For TiTaSi4 (F222), the aim is to find the biaxial strain in the (001) plane at which the volume per atom becomes 13.55 Å³, within 0.05 Å³. This was done with SevenNet-l3i5, using SevenNet. Keep in mind that we can run it at -4.5, -3, -1.5 and 0 %, and at no other setting.

The first run was at 0 %, with a result of 14.51 Å³. The value so far is too high. Since stretching a crystal usually gives it more volume, the next setting belongs on the side that corrects this, so I tried -1.5 %, which gives 14.19 Å³. Drawing a straight line through the last two results puts the target at roughly -4.5 %. The closest setting I could use was -4.5 %, and it gave 13.58 Å³. That meets the target within the tolerance, so there was no need to go further. In all, the search used three runs.